# Crystals that contain gold: search for a set phonon-limited resistivity at 300 K

Calculations with r2SCAN in the unnamed plane-wave code were made for one candidate after another, to find among 14 crystals that contain gold one with a phonon-limited resistivity at 300 K of 11.40 μΩ cm within 0.50 μΩ cm.

Earlier calculations had already given the Fermi velocity of every candidate. These values were as follows.

```
candidate,structure,mean Fermi velocity (×10⁵ m/s)
NaAu2,P6/mmm,13.468
LuAu2,I4/mmm,7.547
Al2Au,antifluorite,11.233
InAu2Pd,P4/mmm,7.495
InNiAu2,P4/mmm,5.599
InAu3,I4/mmm,12.135
AgAu3,I4/mmm,12.863
AgAu3,Pmm2,11.875
InNiAu2,I-4m2,7.051
Ag3Au,I4/mmm,13.293
InAuSn,half-Heusler,11.232
Ga2Au,antifluorite,11.576
NiAuPdSn,P3m1,5.115
YAu2,I4/mmm,6.879
```

For crystals that contain gold, earlier results showed that the phonon-limited resistivity at 300 K was mostly lower where the Fermi velocity was higher. The search made use of this.

Calculation began with NiAuPdSn, whose phonon-limited resistivity at 300 K came out at 15.47 μΩ cm.

The value lay above the target. LuAu2, with a higher Fermi velocity of 7.547 ×10⁵ m/s, was calculated next and gave 8.28 μΩ cm.

A straight line through the last two results put the target at a Fermi velocity of about 6.492 ×10⁵ m/s. Of the remaining candidates, YAu2 (6.879 ×10⁵ m/s) came nearest and gave 11.05 μΩ cm.

The result matched the target of 11.40 μΩ cm within the tolerance, so this crystal was the one sought.